The task: find the share of Te replaced by Se that gives MgCdTeS (P3m1) a density of 4.101 g/cm³, within 0.010 g/cm³. We use PBE in VASP. Only the settings 0, 33.3, 66.7 and 100 % are available for a run, and the search stays within them.

The search begins at 0 %, which gives 4.128 g/cm³.

The search starts at the end of the available range, but the value there is too high. As a result, every remaining candidate lies on one side, and 66.7 % comes next. It yields 3.985 g/cm³.

With the target between the results at 0 % and 66.7 %, the next setting is 33.3 %. It returns 4.063 g/cm³.

No available setting meets the target of 4.101 g/cm³. The neighbouring settings 0 % and 33.3 % bracket it, yet both miss the tolerance. Of the two, 0 % comes closest at 4.128 g/cm³, and a linear interpolation places the target near 14 %.